Finding the share of S replaced by Te that gives GeS2 (I-42d) a target gap between filled and empty levels

I look for the share of S replaced by Te at which the gap between filled and empty levels of GeS2 (I-42d) comes to 1.681 eV, within 0.030 eV, using PBEsol in the unnamed code. Runs were possible only at 0, 3.12, 5 and 12.5 %, so the answer is limited to these settings.

I start at 0 %, which gives 2.366 eV. At the extreme setting used first, the computed value is too high. The remaining settings lie on a single side, and 3.12 % is taken next. It gives 1.774 eV. Still short of the target, though on the right track, I continue to 5 % and obtain 1.696 eV. It meets the target of 1.681 eV within the tolerance, so I made no further runs.